For HfO2 (P2_1/c), the thickness of a film with (001) faces is changed until the band gap is 4.273 eV, within 0.002 eV. All runs are done with PBE in VASP 6.6.1. Only the values 5.3, 7.9, 10.6 and 13.2 Å can be sampled in the calculations.

We start at 7.9 Å. The result is 4.277 eV. The result is above the target. A single run cannot show the direction, so the next run is at 10.6 Å. It gives 4.273 eV. The result is within the tolerance, so the search stops. In total we made two runs.